Among 11 crystals of space group P31m, we looked for one with a Young's modulus of 110.5 GPa, within 7.0 GPa. The Young's modulus was calculated with PBE in the unnamed code, candidate by candidate. The mean nearest-neighbour distance of every candidate was already known from earlier calculations. Here they are.

| candidate | mean nearest-neighbour distance (Å) |
|---|---|
| Al5GaN6 | 1.9074 |
| Al5GaP6 | 2.3817 |
| GaIn5P6 | 2.4984 |
| Na2LiCu3Cl6 | 2.3961 |
| Al5GaSb6 | 2.6904 |
| Ga6PN5 | 2.0057 |
| Mg3Zn3TeSe3S2 | 2.4633 |
| MgZn3Cd2Se3S3 | 2.4738 |
| AlIn5N6 | 2.0625 |
| Al5GaAs6 | 2.4780 |
| Ga6As3PN2 | 2.1800 |

Among crystals of space group P31m, a larger mean nearest-neighbour distance had mostly gone with a lower Young's modulus in earlier results. We used this to choose.

Ga6PN5 was calculated first. The Young's modulus was 220.1 GPa. That was too high. So a crystal with a larger mean nearest-neighbour distance came next: Al5GaP6, with 2.3817 Å. It gave 116.6 GPa. That result lay within the tolerance. This was the crystal looked for, found after two runs.